The lattice parameter b of NbRu3O8 (Cmmm) as a function of pressure, and where it meets the target

The aim here is a lattice parameter b of 6.7464 Å for NbRu3O8 (Cmmm), accurate to 0.0020 Å, and the setting to vary is the pressure. All runs use PBE in GPAW 26.7.0. The calculations are limited to a fixed set of settings, namely 0, 2, 4 and 6 GPa, and no values in between are available.

The first calculation is done at 0 GPa. It gives 6.7787 Å.

The value so far is too high. Since pressure usually shortens the lattice parameters, the next setting should lie on the side this indicates, and so we take 4 GPa, which gives 6.7457 Å.

This is within the tolerance, and the search is complete after two runs.

If we interpolate between the runs, the value of exactly 6.7464 Å falls near 3.92 GPa.